Biaxial strain in the (111) plane required for a given minimum direct gap in MgSe (rock salt)

Calculations (PBE, Quantum ESPRESSO) are used to find at which biaxial strain in the (111) plane the minimum direct gap of MgSe (rock salt) equals 2.406 eV, to within 0.020 eV. Runs are possible only at the following settings: -1.2, 0, +1.2 and +2.4 %.

Run 1, at -1.2 %: 2.443 eV. Since the first run, at the outermost setting, came out too high, the search is confined to the settings on one side of it. The next run, at +1.2 %, gave 2.171 eV. Bracketed by -1.2 % and +1.2 %, the target is next sought at 0 %: 2.397 eV. The result lies within the tolerance of the target, so the search was ended after three runs.